Crystals of space group P4/mmm: screening for a given volume per atom

Which of these 13 crystals of space group P4/mmm has a volume per atom of 25.472 Å³, within 0.500 Å³? I calculated the volume per atom with r2SCAN in GPAW, one candidate at a time.

Known mean atomic mass of the candidates:

| candidate | mean atomic mass (u) |
|---|---|
| NaCu4Se3 | 64 |
| La2Ga8Co | 81 |
| CuGeTeSe | 86 |
| NaSbS2 | 52 |
| Sr2TiPbO6 | 53 |
| MgPbSe2 | 97 |
| BaPd2P2 | 82 |
| V3Cr5 | 52 |
| ZrRuPb2O6 | 70 |
| Cd2TeSe | 108 |
| AlTlF4 | 51 |
| Al5InN6 | 28 |
| K2AlF5 | 25 |

For crystals of space group P4/mmm, earlier results point to a pattern: a higher mean atomic mass usually comes with a larger volume per atom. That is what I went by here.

1. For V3Cr5, the first one I calculated, the volume per atom is 12.027 Å³.
2. To bring the value up I chose Cd2TeSe, with a higher mean atomic mass (108 u). It gives 25.501 Å³.

That is close enough to 25.472 Å³, so the search ends with this crystal.